### Search over biaxial strain in the (0001) plane for the target volume per atom of Y2CdP2Br2 (R3m)

This search looks for the biaxial strain in the (0001) plane at which the volume per atom of Y2CdP2Br2 (R3m) comes to 29.62 Å³, within 0.05 Å³, using PBE in CP2K 2026.2. Only the settings -1.5, -0.75, 0, +0.75 and +1.5 % are available for runs.

A first run at 0 % returns 30.16 Å³.

Because stretching a crystal usually gives it more volume, a result that is too high points to −1.5 % as the next setting. That run gives 29.61 Å³.

This value falls within the tolerance, and the search concludes.